**Selecting from crystals of four elements by band gap**

Which of 12 crystals of four elements has a band gap within 0.200 eV of 1.730 eV? Candidates are calculated one by one with PBE0 in VASP 6.6.1. The calculations use geometries relaxed earlier with HSE06. The following table gives the known mean atomic mass of each candidate.

```
candidate   structure  mean atomic mass (u)
ScInAg2S4      P222_1                  63.0
MgPb2SeS2      I4/mmm                  97.0
LaY2Sc3O9          Cm                  39.7
CdGeAsP            Cc                  72.7
SiGeSn2O8       I-4m2                  38.8
Hf2SiGeO8       I-4m2                  48.8
Hf2SiGeO8        P2/c                  48.8
LiInCd2Se4      I-42m                  82.8
Ba2TaBiO6        C2/m                  76.1
ScInAg2S4         I-4                  63.0
TiCu2HgS4       I-42m                  63.0
In2Cu2TeS3         C2                  72.6
```

The candidates are crystals of four elements. For such crystals of four elements, earlier results link a higher mean atomic mass with a smaller band gap in most cases. The choice relies on this link.

The first calculation, for TiCu2HgS4, yields a band gap of 1.983 eV.

Since the value is above the target, a crystal with a higher mean atomic mass is chosen next. This is In2Cu2TeS3 (72.6 u), which gives 1.796 eV.

This crystal is the one that was looked for, and the search ends here.